**Search over biaxial strain in its plane for a chosen film height in WTeSe (single layer)**

Search over the biaxial strain in its plane for WTeSe (single layer), target film height 3.341 Å, tolerance 0.006 Å. Method r2SCAN, program GPAW. Runs can be set up at 0, +1.2, +2.4 and +4.8 %. Intermediate settings are not possible.

Starting at 0 %, the result is 3.457 Å. The starting setting was the end of the available range, and its value was too high. The search can move in one direction only. Next: +1.2 %, giving 3.426 Å. A straight line through the last two runs reaches the target at about +4.5 %. Nearest available setting +4.8 %: 3.343 Å. That meets the target 3.341 Å within tolerance. Search stopped after three runs.